Finding the biaxial strain in the (0001) plane at which NbTe2 (CdI2 type) reaches a target in-plane stress

We determine at what biaxial strain in the (0001) plane the in-plane stress of NbTe2 (CdI2 type) comes to 3.6 GPa within a tolerance of 0.4 GPa. The calculations are carried out with PBE+D3(BJ) in VASP 6.6.1. The setup permits computations at -3, -1.5, +1.5 and +3 %, and no further settings are included in the series.

The first run, at +1.5 %, gives 1.9 GPa. As the current result is too low and more stretching needs more tensile stress, the search continues on the side this indicates, with +3 %. That run gives 3.5 GPa. The target of 3.6 GPa is thus met within the tolerance, which concludes the search.